Which of 11 carbon vacancies has a defect formation energy of 1.1 eV, within 0.1 eV? The defect formation energy was calculated for one candidate at a time with PET-OMAD-S in UPET 0.3.1.

Earlier calculations provide the maximum shift of a host atom for every candidate, as given in the following table.

<table>
<tr><th>candidate</th><th>crystal structure</th><th>defect</th><th>max. shift of a host atom (Å)</th></tr>
<tr><td>Si5SnC6</td><td>Cm</td><td>C vacancy (site 1 of 6), cell of 35 atoms</td><td>0.20</td></tr>
<tr><td>HfTi3C2N2</td><td>Pmm2</td><td>C vacancy (next to 6 Ti), cell of 31 atoms</td><td>0.12</td></tr>
<tr><td>TiNbAlC</td><td>P-3m1</td><td>C vacancy (next to 6 Ti), cell of 31 atoms</td><td>0.06</td></tr>
<tr><td>Si7C3</td><td>R3m</td><td>C vacancy (site 3 of 3), cell of 29 atoms</td><td>1.38</td></tr>
<tr><td>WSiC2</td><td>P3m1</td><td>C vacancy (next to 4 W), cell of 31 atoms</td><td>0.26</td></tr>
<tr><td>Zr3HfC4</td><td>P4/mmm</td><td>C vacancy (next to 6 Zr), cell of 31 atoms</td><td>0.09</td></tr>
<tr><td>Ta4NbC5</td><td>R-3m</td><td>C vacancy (site 3 of 3), cell of 39 atoms</td><td>0.06</td></tr>
<tr><td>ZrHf5C6</td><td>C2/m</td><td>C vacancy (next to 4 Hf and 2 Zr), cell of 23 atoms</td><td>0.08</td></tr>
<tr><td>TaC</td><td>P6_3mc</td><td>C vacancy (site 2 of 2), cell of 31 atoms</td><td>0.19</td></tr>
<tr><td>SiSn3C4</td><td>P-43m</td><td>C vacancy, cell of 31 atoms</td><td>0.33</td></tr>
<tr><td>Ti3AlC</td><td>Pm-3m</td><td>C vacancy, cell of 34 atoms</td><td>0.04</td></tr>
</table>

Within carbon vacancies, the maximum shift of a host atom and the defect formation energy have mostly moved in opposite directions in earlier results, those with a larger maximum shift of a host atom having a lower defect formation energy. The next candidate is chosen accordingly. The first candidate is the C vacancy in Ti3AlC, whose defect formation energy comes out as 2.4 eV. As the result exceeds the target, the search moves to a larger maximum shift of a host atom. The next candidate, the C vacancy in SiSn3C4 (0.33 Å), yields 0.4 eV. To raise the result, a candidate with a smaller maximum shift of a host atom is needed. The C vacancy in ZrHf5C6, at 0.08 Å, gives 1.5 eV. The last two results define a straight line. It reaches the target at a maximum shift of a host atom of about 0.17 Å. Among those left, the C vacancy in TaC is closest, at 0.19 Å, and gives 1.1 eV. Since the value is within the tolerance, this crystal is identified as the one sought, and no further candidates need to be examined.